Finding a crystal with a chosen band gap among crystals of space group Cm that contain oxygen

Among 10 crystals of space group Cm that contain oxygen, a crystal is sought whose band gap is 1.617 eV, within 0.100 eV. Each candidate is calculated in turn with PBE, using Quantum ESPRESSO 7.5.

The formation energy of every candidate is known from previous calculations and is tabulated as follows.

```json
[
  {"candidate": "La3ScO6", "formation energy (eV/atom)": -3.373},
  {"candidate": "Zn5CdO6", "formation energy (eV/atom)": -1.328},
  {"candidate": "MgZn2Cd2CoO6", "formation energy (eV/atom)": -1.315},
  {"candidate": "Na3LiTa2Nb2O12", "formation energy (eV/atom)": -2.461},
  {"candidate": "Zn2Ga2CdGeO8", "formation energy (eV/atom)": -1.450},
  {"candidate": "Zn4CdO5", "formation energy (eV/atom)": -1.312},
  {"candidate": "Zn3Al2GaIn3O12", "formation energy (eV/atom)": -1.884},
  {"candidate": "Sc3InO6", "formation energy (eV/atom)": -2.933},
  {"candidate": "Zn2AlGa2InO8", "formation energy (eV/atom)": -1.827},
  {"candidate": "Zn3CdO4", "formation energy (eV/atom)": -1.280}
]
```

For crystals of space group Cm that contain oxygen, previous results indicate that the band gap is mostly smaller where the formation energy is higher. Candidates are chosen accordingly.

Starting with MgZn2Cd2CoO6, the result is 0.000 eV. The value lies below the target. The next candidate has a lower formation energy: Na3LiTa2Nb2O12, at −2.461 eV/atom, which gives 3.666 eV. Drawing a straight line through the two latest results gives a formation energy of about −1.820 eV/atom. Zn2AlGa2InO8, with −1.827 eV/atom, is closest among those left and yields 1.539 eV. This lies within the tolerance of the target, and the crystal is the one looked for. The search ends after three runs.